## Searching among crystals that contain tungsten for a chosen mean nearest-neighbour distance

To find a crystal among 14 crystals that contain tungsten whose mean nearest-neighbour distance is 2.6482 Å, within 0.0300 Å, we run optB88-vdW calculations in CP2K 2026.2 for one candidate at a time.

The candidates and their known mean atomic mass are these:

| candidate | structure | mean atomic mass (u) |
|---|---|---|
| WMoBr4O4 | Pm | 66.34 |
| W3Mo | Fm-3m | 161.87 |
| TiTaVWC2 | Pm | 81.27 |
| ZrTiWSi6 | P2 | 54.60 |
| NbW3Te8 | Pmm2 | 138.77 |
| WMoSe4 | Pmma | 99.28 |
| W2Mo2Si5Ge3 | Pm | 76.49 |
| TaWS4 | P-3m1 | 82.17 |
| Nb3W2Mo | P3m1 | 123.72 |
| W3SnTe2Se6 | P-6m2 | 116.60 |
| TiWAs2 | Imm2 | 95.39 |
| NbWSiC | R3m | 79.21 |
| WN | WC type | 98.92 |
| WTeSe | P3m1 | 130.14 |

Since earlier results for crystals that contain tungsten show that a higher mean atomic mass mostly goes with a larger mean nearest-neighbour distance, this trend serves as a guide in the search. For ZrTiWSi6, the first candidate, the result is 2.5726 Å. The result is too low. Following the rule of thumb, we pick WMoBr4O4, which has a higher mean atomic mass of 66.34 u, and obtain 2.0628 Å. Against expectation, WMoBr4O4 moved away from the target, a reminder that the mean atomic mass is only a rough guide. Since the result is too low, we move to NbW3Te8, whose mean atomic mass of 138.77 u is higher. Its result is 2.7760 Å. A straight line through the last two results puts the target at a mean atomic mass of about 125.79 u. Of the remaining candidates, Nb3W2Mo comes nearest with 123.72 u, and it gives 2.7925 Å. Here the rule of thumb fails: Nb3W2Mo lies further from the target, which shows that the mean atomic mass is not the only factor. Since the result is too high, we move to WMoSe4, whose mean atomic mass of 99.28 u is lower. Its result is 2.5605 Å. Joining the two most recent results by a straight line, the target should lie at a mean atomic mass of roughly 108.52 u. We therefore try W3SnTe2Se6 (116.60 u) and obtain 2.6629 Å. The result agrees with 2.6482 Å within the tolerance, so this is the crystal that was sought.